# Finding a crystal with a chosen density of states near the Fermi level among crystals that contain tantalum

Which of 10 crystals that contain tantalum had a density of states near the Fermi level of 0.69 states/eV per atom, within 0.02 states/eV per atom? To find out, we calculated the density of states near the Fermi level of one candidate at a time, using PBEsol in SIESTA 5.4.2. As a first step, done beforehand, the crystal structures had been relaxed with r2SCAN.

The mean atomic mass of each candidate was known beforehand and is listed below.

| candidate | mean atomic mass (u) |
|---|---|
| TiTa2NbN4 (Pmm2) | 70 |
| TaCu6W (P4/mmm) | 93 |
| HfTaGe (I4/mmm) | 144 |
| Ta2NbN3 (P-6) | 83 |
| Ta5CoMo4 (P4/mmm) | 135 |
| Ta3NbSi2 (Fmm2) | 115 |
| TaNb4Mo5 (P4/mmm) | 103 |
| TaNbN2 (P3m1) | 75 |
| TaWMo2P4 (Amm2) | 85 |
| Ta4MoC5 (R-3m) | 88 |

We used a trend seen in earlier results for crystals that contain tantalum: those with a higher mean atomic mass mostly had a higher density of states near the Fermi level. This guided which candidate we picked. We started with TaCu6W. Its density of states near the Fermi level was 0.56 states/eV per atom. The last value was too low, so we looked for a higher mean atomic mass. With 103 u, TaNb4Mo5 fit, and it gave 0.65 states/eV per atom. The last two results defined a straight line, which met the target at a mean atomic mass of about 107 u. We chose Ta3NbSi2 (115 u) as the closest match and obtained 0.59 states/eV per atom. Against the rule of thumb, Ta3NbSi2 took us further from the target. This showed that the mean atomic mass alone did not decide the result, and the search went on. Since the value was too low, the next candidate needed a higher mean atomic mass. We took Ta5CoMo4 (135 u), which gave 0.69 states/eV per atom. This crystal met the target of 0.69 states/eV per atom within the tolerance, so we stopped.